Using r2SCAN in VASP 6.6.1, we look for the pressure at which the mean nearest-neighbour distance of Pd3Pt2Si3Ge2 (P3m1) comes to 2.437 Å, with a tolerance of 0.002 Å. Only the settings 0, 2.5, 5 and 10 GPa are open to us for calculations.

We begin with a run at 0 GPa, which gives 2.460 Å.

The current value is too high, and pressure usually brings the atoms closer together. The next setting is therefore 5 GPa. It returns 2.437 Å. Since the value is within the tolerance, the search ends.